The goal is a lattice parameter c of 4.533 Å for Fe2SiGe (P2_1), give or take 0.002 Å. The question is what pressure gets there. We use MACE-MPA-0 calculations in MACE 0.3.16 to find out. Runs were possible at a fixed set of settings only. These were 0, 1.5, 3 and 4.5 GPa.

A first calculation at 0 GPa gives 4.548 Å. The current value is too high. Here the physics helps, since pressure usually shortens the lattice parameters. The next setting is therefore 3 GPa. It gives 4.520 Å.

A straight line through the last two runs hits the target at about 1.6 GPa. The nearest available setting is 1.5 GPa. It gives 4.534 Å. That is within the tolerance, and the search ends.